Matching a wanted Grüneisen parameter within a set of crystals that contain selenium

The task is to find, among 11 crystals that contain selenium, one whose Grüneisen parameter is 1.55, within 0.04. Candidates are calculated one after another with r2SCAN in VASP 6.6.1. For each candidate, the shear modulus from earlier calculations is listed here.

\begin{tabular}{lr}
\hline
candidate & shear modulus (GPa) \\
\hline
ZrSe (WC type) & 78.3 \\
SiSe2 (I-42d) & 17.4 \\
Mg4TeSe3 (P-43m) & 16.8 \\
Cu2HgSiSe4 (I-42m) & 25.5 \\
Mg2TeSe (I-42d) & 15.8 \\
InCuSe2 (I-42d) & 23.1 \\
HfSe (WC type) & 84.3 \\
HgSe (P3\_221) & 10.7 \\
VSe (WC type) & 98.7 \\
Mg2TeSe (P-4m2) & 15.6 \\
Ca5Se4S (Immm) & 37.2 \\
\hline
\end{tabular}

Among crystals that contain selenium, a higher shear modulus has mostly gone with a larger Grüneisen parameter in earlier results, and this guides which candidate we try.

First up is Mg4TeSe3, which gives 0.61. That's too low, so next is a crystal with a higher shear modulus: HfSe, at 84.3 GPa. It gives 1.57. The result is close enough to 1.55, so we have found the crystal we were after.